Among 8 crystals that contain scandium, you look for a transverse speed of sound of 5.11 km/s, with a tolerance of 0.08 km/s. The calculations run one by one in VASP with LDA.

The table below lists the mean atomic mass of every candidate, which is already known.

| candidate | mean atomic mass (u) |
|---|---|
| ScInCu2O4 (P-3m1) | 43.9 |
| YSc2GaN4 (P4/mmm) | 38.1 |
| Sc8AlInN10 (P2/m) | 32.1 |
| ScS (rock salt) | 38.5 |
| ScIn3N4 (Pm-3m) | 55.7 |
| Ba2ScGaO4F2 (I4/mmm) | 49.1 |
| ScTiN2 (P4/mmm) | 30.2 |
| YSc2AlN4 (Pmmm) | 32.7 |

Among crystals that contain scandium, those with a higher mean atomic mass mostly have a lower transverse speed of sound in earlier results, and this guides our choice.

1. First you compute ScTiN2 and get 6.29 km/s.
2. Since the value exceeds the target, ScS comes next, with a higher mean atomic mass of 38.5 u. It gives 4.10 km/s.
3. A linear estimate from the last two results points to a mean atomic mass near 34.7 u. The closest remaining candidate is YSc2AlN4 (32.7 u), which yields 5.47 km/s.
4. The value is too high. Next is YSc2GaN4, whose mean atomic mass of 38.1 u is higher, and the result is 4.94 km/s.

None of the untried candidates has a mean atomic mass between 32.7 u and 38.1 u, the range that the results and the search rule point to. The search therefore ends without a match after four runs. The closest value comes from YSc2GaN4: 4.94 km/s.